### Finding a suitable estimated Vickers hardness among crystals that contain arsenic

One by one, 10 crystals that contain arsenic are calculated with PET-OMat-S+D3(BJ) in UPET, with the goal of finding an estimated Vickers hardness of 3.4 GPa within 0.1 GPa.

As a starting point, the following table gives the bulk modulus of each candidate, taken from earlier calculations.

```
candidate             bulk modulus (GPa)
Al2Ga4As3P3 (P3m1)                    74
AlGa4As3P2 (R3m)                      73
Al5Ga3Sb2As6 (Cm)                     65
Al5As2P3 (I-4m2)                      82
GaAl3As4 (P-43m)                      71
In5As3N2 (C2)                         74
Al3InSbAsP2 (Pm)                      67
AlGaIn2Sb3As (Amm2)                   50
Al3In3SbAs3P2 (P31m)                  63
GaIn4Sb3As2 (Cm)                      47
```

The choice of candidates is guided by earlier results for crystals that contain arsenic, in which a higher bulk modulus usually came with a higher estimated Vickers hardness.

The search starts with In5As3N2, whose estimated Vickers hardness is found to be 4.8 GPa.

Being above the target, this result leads us to Al3In3SbAs3P2, which has a lower bulk modulus of 63 GPa. The calculation returns 4.6 GPa.

Since the value is too high, we move to a crystal with a lower bulk modulus, namely AlGaIn2Sb3As at 50 GPa. Its result is 3.6 GPa.

The last two results, joined by a straight line, point to a bulk modulus of about 47 GPa. We take GaIn4Sb3As2, whose bulk modulus of 47 GPa is closest, and obtain 3.4 GPa.

This crystal is therefore the one being looked for, and the search stops.